**Determination of the biaxial strain in the (001) plane at which Mg3Zn2CdO6 (Cm) attains a specified mean nearest-neighbour distance**

Calculations with PBEsol, carried out in SIESTA, were used to determine the biaxial strain in the (001) plane at which the mean nearest-neighbour distance of Mg3Zn2CdO6 (Cm) equals 2.0020 Å within 0.0009 Å. Calculations are available only at the following settings: -2, -1, 0, +1 and +2 %.

A first calculation at 0 % gives 1.9935 Å. As stretching a crystal usually moves its atoms apart, and the value obtained so far was too low, the search continued with +1 %. The result was 1.9979 Å. A straight line through the last two runs reaches the target at about +1.9 %. The nearest available setting is +2 %, which gives 2.0018 Å. As the result falls within the tolerance, the search is complete.